# Screening crystals that contain aluminium for a target minimum direct gap

The task is to identify, among 12 crystals that contain aluminium, one with a minimum direct gap of 1.227 eV within 0.100 eV. Calculations with PBE in VASP are carried out for one candidate at a time.

For each candidate, the formation energy has been determined in earlier calculations. These values are as follows.

| candidate | structure | formation energy (eV/atom) |
|---|---|---|
| Al5Sb4P | R3m | -0.21 |
| HfAl2PbO6 | R32 | -2.54 |
| Al3B5N8 | C2 | -1.02 |
| Al2Ga5InP8 | Cm | -0.43 |
| TiAl2PbO6 | R32 | -2.35 |
| ScAlAg2O4 | P-6m2 | -2.08 |
| AlGaIn2AsP3 | Pmm2 | -0.34 |
| Sc3Al2InN6 | P4mm | -1.17 |
| AlGaO3 | R-3c | -2.33 |
| AlInCu2O4 | P2/m | -1.55 |
| LaScAl2O6 | P2_1/c | -3.09 |
| Al2InSbAs2 | Imm2 | -0.29 |

Earlier results for crystals that contain aluminium show that those with a higher formation energy mostly have a smaller minimum direct gap, and this guides the choice of candidates. The first candidate is AlGaO3, whose minimum direct gap comes out as 2.840 eV. Because the result is too high, a candidate with a higher formation energy followed, namely Al3B5N8 with -1.02 eV/atom. The calculated value is 2.941 eV. Against expectation, the value for Al3B5N8 lies further from the target, so the formation energy cannot account for everything. The search is continued nonetheless. Since the value exceeds the target, the next candidate was chosen with a higher formation energy. This is Al5Sb4P, at -0.21 eV/atom, and the result was 0.221 eV. A linear estimate from the last two results suggests a formation energy of roughly -0.51 eV/atom. The closest remaining candidate is Al2Ga5InP8, with -0.43 eV/atom, whose calculation yielded 1.171 eV. As this agrees with the target of 1.227 eV, the crystal in question is the one sought, found after four runs.